The goal was to identify which of 10 crystals of space group Cm has a band gap of 0.6 eV to within 0.1 eV. For this purpose, the band gap was calculated with PBE in the unnamed plane-wave code, one candidate after another. The mean atomic mass of each candidate is already known and is listed in the following table.

```
candidate    mean atomic mass (u)
Al3Cu4AgPt2                 83.32
Si3Ge3Sn2C2                 56.36
SiGeSnN4                    39.35
SrTa2NbC6                   61.45
AlIn3B2P6                   48.24
Mg2InAgSe4                  73.40
Cd10Te8SeS                 112.80
AlGaBi2                    128.67
K2Na2H4SeS3                 25.28
GaB5As6                     47.78
```

The choice of candidates was guided by earlier results for crystals of space group Cm, in which a higher mean atomic mass mostly goes together with a smaller band gap.

1. We began with K2Na2H4SeS3, for which the calculation yields 2.8 eV.
2. The value exceeds the target, and we therefore selected Cd10Te8SeS, whose mean atomic mass of 112.80 u is higher. Its calculation gives 0.3 eV.
3. As the value lies below the target, the search continued with Al3Cu4AgPt2, which has a lower mean atomic mass of 83.32 u and gives 0.0 eV.
4. The result for Al3Cu4AgPt2 did not follow the expected trend and moved away from the target, a reminder that the mean atomic mass is not all that matters. The search went on from there. As the value lies below the target, the search continued with SrTa2NbC6, which has a lower mean atomic mass of 61.45 u and gives 0.0 eV.
5. The value falls short of the target, and we therefore selected GaB5As6, whose mean atomic mass of 47.78 u is lower. Its calculation gives 0.5 eV.

The crystal thus meets the target of 0.6 eV within the tolerance and is the one the search was aimed at.